Search for the pressure at which BaF2 (fluorite) reaches a set linear thermal expansion coefficient at 300 K

At which pressure does the linear thermal expansion coefficient at 300 K of BaF2 (fluorite) come to 7.51 ×10⁻⁶/K, within 0.60 ×10⁻⁶/K? I settle this with PBEsol calculations in Quantum ESPRESSO. I can run the calculations only at the following settings: 0, 4, 8 and 12 GPa.

My first calculation is at 0 GPa, with a result of 18.38 ×10⁻⁶/K. I began at the extreme setting of the range. That result was above the target, which leaves only the settings on one side. With 8 GPa I get 9.34 ×10⁻⁶/K. The direction was right, but the step too short. At 12 GPa, further on, the result is 7.27 ×10⁻⁶/K. The result lies within the tolerance. I end the search after three runs. Interpolating the results, exactly 7.51 ×10⁻⁶/K corresponds to about 11.54 GPa.